What biaxial strain in the (11-20) plane brings the volume per atom of InP (wurtzite) to 24.397 Å³, within 0.040 Å³? This was settled by calculations with PBEsol, using GPAW 26.7.0. The settings at which runs are possible are limited to -3, -2, -1 and 0 %.

At 0 %, the first run gave 25.261 Å³. Because the result so far was too high and stretching a crystal usually gives it more volume, -1 % was chosen next. It gave 24.956 Å³. A straight line through the last two runs reaches the target at about -2.8 %. The nearest available setting, -3 %, was run next and gave 24.397 Å³. The tolerance is met by this value, so the search was concluded.

A complete list of the runs is given below, in chronological order.

<table>
<tr><th>strain (%)</th><th>volume per atom (Å³)</th></tr>
<tr><td>0</td><td>25.261</td></tr>
<tr><td>-1</td><td>24.956</td></tr>
<tr><td>-3</td><td>24.397</td></tr>
</table>